# Finding the thickness of a film with (311) faces at which Ru (fcc) reached the mean nearest-neighbour distance we wanted

What we set out to find was the thickness of a film with (311) faces that brought the mean nearest-neighbour distance of Ru (fcc) to 2.6713 Å within 0.0020 Å, using EAM calculations in LAMMPS. Only the settings 4.6, 6.9, 9.2 and 11.5 Å are admissible for the calculations.

To begin with we ran at 11.5 Å, and the result was 2.6917 Å. That first run, at the outermost setting, gave a value that was too high. Nothing lay past it, so we went the other way to 6.9 Å, and the result was 2.6711 Å. This was close enough to 2.6713 Å, so no further runs were needed.